Matching a required band gap within a set of crystals of space group Cmc2_1

Using PBEsol in Quantum ESPRESSO, calculate the band gap of 8 crystals of space group Cmc2_1 one by one until one comes to 2.2 eV within 0.2 eV.

From previous calculations, the mean nearest-neighbour distance of each candidate is as follows.

| candidate | mean nearest-neighbour distance (Å) |
|---|---|
| Hf3N2O3 | 2.053 |
| ZnCd2S3 | 2.388 |
| Nb3N2O3 | 1.965 |
| Li2GeO3 | 1.809 |
| HfSi2C3 | 1.926 |
| Li2AgI3 | 2.748 |
| NaSi2N3 | 1.832 |
| Li2SiO3 | 1.725 |

In earlier results for crystals of space group Cmc2_1, a smaller band gap was mostly found together with a larger mean nearest-neighbour distance. This steers the choice.

Run 1: Li2SiO3, with a band gap of 5.2 eV. Too high, so next a crystal with a larger mean nearest-neighbour distance: ZnCd2S3 (mean nearest-neighbour distance 2.388 Å), which gives 1.3 eV. That is below the target. Moved to a smaller mean nearest-neighbour distance with Hf3N2O3, at 2.053 Å. Result: 3.3 eV. Stopping the search here. Judging by the results and the rule behind the search, the wanted mean nearest-neighbour distance should lie between 2.053 Å and 2.388 Å, and there is no untried candidate in that range. Closest so far is ZnCd2S3 at 1.3 eV, against a target of 2.2 eV.